This search looks for the pressure at which the density of Sr2TiSnO6 (I4/m) equals 5.74 g/cm³ within 0.01 g/cm³. Each run is a PBE calculation in VASP. The workflow only runs at a fixed set of settings, so I can choose among 0, 2, 4, 6 and 8 GPa and no other values.

My first run is at 6 GPa and gives 5.81 g/cm³.

At this point the result was too high. It is known that pressure raises the density, so the next run used 2 GPa and gave 5.67 g/cm³.

Drawing a straight line through the last two points, I expect the target at about 4.0 GPa. The run at 4 GPa, the nearest setting, gives 5.74 g/cm³.

With that, the target is met and no further runs are needed.